Using PBE+D3(BJ) in GPAW, we look for the biaxial strain in the (001) plane that brings the mean nearest-neighbour distance of Ti3WSe5S3 (Pm) to 2.4667 Å, allowing a tolerance of 0.0005 Å. Calculations are available only at the following settings: 0, +0.75, +1.5 and +2.25 %.

The search opens with a run at 0 %, which gives 2.4593 Å. The current value is too low, and the physics offers a clear guide here: stretching a crystal usually moves its atoms apart. Following this, the search turns to +1.5 %, where the value is 2.4666 Å. That result is close enough to the target, so no further runs are needed. In total the search took two runs.